Using PBEsol in VASP, I search for the share of Zn replaced by Cu that gives ZnO (rock salt) a Debye temperature of 480.2 K, with a tolerance of 6.0 K. Calculations can be run at 0, 25, 50, 75 and 100 %, but not at values in between or beyond these.

The run at 0 % comes first and gives 494.9 K. Because the first run, at the end of the range, gave a value that was too high, I could only move in one direction. I chose 50 % and obtained 449.2 K. A linear estimate from the last two runs puts the target near 16 %, so I run at 25 %, the closest setting available. It gives 476.3 K. The search is complete after three runs, as the result falls within the tolerance.